Calculations with PBEsol in the unnamed code are used to find the share of Ga replaced by B at which the lattice parameter c of AlGa2InP4 (Amm2) comes to 21.66 Å, allowing a deviation of 0.02 Å. It should be understood that results can be obtained solely at 0, 25, 50, 75 and 100 %.

Starting at 100 %, one obtains 21.47 Å. A value that is too low at the extreme setting used first confines the search to one side. Accordingly, the next run is made at 75 % and gives 21.63 Å. The previous step was in the correct direction but insufficient. Continuing to 50 % gives 21.67 Å. It agrees with the target of 21.66 Å within the tolerance, which concludes the search.

All runs discussed in this entry are summarised in the table below, in chronological order.

```json
[
  {"share replaced (%)": 100, "c (Å)": 21.47},
  {"share replaced (%)": 75, "c (Å)": 21.63},
  {"share replaced (%)": 50, "c (Å)": 21.67}
]
```